## Finding the biaxial strain in the (001) plane at which HfSnO4 (Cmmm) reaches a wanted minimum direct gap

Using the unnamed code with LDA, we search for the biaxial strain in the (001) plane at which the minimum direct gap of HfSnO4 (Cmmm) equals 2.18 eV, allowing 0.01 eV. Runs can be performed at 0, +1, +2 and +3 %, but not at any intermediate setting.

We start at 0 %, which gives 2.43 eV. Starting from an extreme setting, the first result came out too high. This leaves the settings on one side only, and the next run, with +2 %, yields 2.26 eV.

A straight line through the last two runs reaches the target at about +2.9 %. The nearest available setting, +3 %, gives 2.18 eV. This is within the tolerance, so the search ends here after three runs.